### Screening crystals that contain sulfur by band gap

To find a crystal with a band gap of 1.56 eV, within 0.10 eV, among 15 crystals that contain sulfur, we calculate the band gap of the candidates one by one, with PBE in Quantum ESPRESSO.

Earlier calculations give the formation energy of each candidate, as listed below.

\begin{tabular}{lrr}
\hline
candidate & structure & formation energy (eV/atom) \\
\hline
Na2SO4 & Fddd & -1.7916 \\
Sr2AlIn3S8 & Pm & -1.1472 \\
CdZnS2 & R3m & -0.6979 \\
Zn7HgSeS7 & Pm & -0.6983 \\
ZnCdHgS3 & Cm & -0.5174 \\
Zn3Cd3Te2Se2S2 & Pc & -0.5814 \\
La2SnPbS6 & I4/m & -1.0641 \\
Hf4Te3SO20 & Pm & -1.8796 \\
Sr3Se2S & P-6m2 & -2.0346 \\
Sn5SeS4 & Immm & -0.4169 \\
Ca2Ir2SO5 & Cm & -1.4593 \\
V2SiS2N2 & P-6m2 & -0.8279 \\
Pb2SeS & R3m & -0.3834 \\
Zn3TeSeS & Cm & -0.6291 \\
Mg3Cd5SeS7 & R3m & -0.9156 \\
\hline
\end{tabular}

Among crystals that contain sulfur, a higher formation energy has mostly gone with a smaller band gap in earlier results. We use this to decide which candidate to try.

For ZnCdHgS3, the first candidate, the band gap is 0.60 eV. The result falls short of the target. Next comes Mg3Cd5SeS7, with a lower formation energy of -0.9156 eV/atom, and it gives 1.34 eV. If we draw a straight line through the last two results, the target falls at a formation energy of roughly -1.0340 eV/atom. The closest candidate left is La2SnPbS6, at -1.0641 eV/atom, which yields 0.33 eV. The result for La2SnPbS6 moved away from the target, against the rule of thumb, so the formation energy is not all that counts. We continue with the search. We are below the target, so we move to a lower formation energy and take Ca2Ir2SO5 (-1.4593 eV/atom). The result is 0.00 eV. With Ca2Ir2SO5, the value went the wrong way despite the rule of thumb. Evidently the formation energy is not the only factor, and the search goes on. Since the value is too low, we pick a candidate with a lower formation energy. That is Sr3Se2S, at -2.0346 eV/atom, which yields 2.23 eV. Treating the last two results as lying on a straight line, we expect the target near a formation energy of -1.8618 eV/atom. We take Hf4Te3SO20, whose formation energy of -1.8796 eV/atom is closest, and get 1.56 eV. That matches the target of 1.56 eV, so this crystal is the one sought.